Here we search for the thickness of a film with (11-20) faces that gives MgZnSe2 (R3m) a minimum direct gap of 1.795 eV, to within 0.050 eV. The calculations are done with LDA, using CP2K 2026.2. Before these calculations, the crystal structures had been relaxed with PBE. To answer this, we work with a short list of settings: 4.1, 8.3, 12.4 and 16.6 Å. No other settings can be used for the runs.

Our first calculation is at 4.1 Å, and the result is 2.657 eV.

With 12.4 Å, the next run gives 1.829 eV. We chose this setting because the first run, made at one end of the range, gave a value that was too high, which leaves only the settings on one side.

We have reached 1.795 eV within the tolerance, and the search ends here.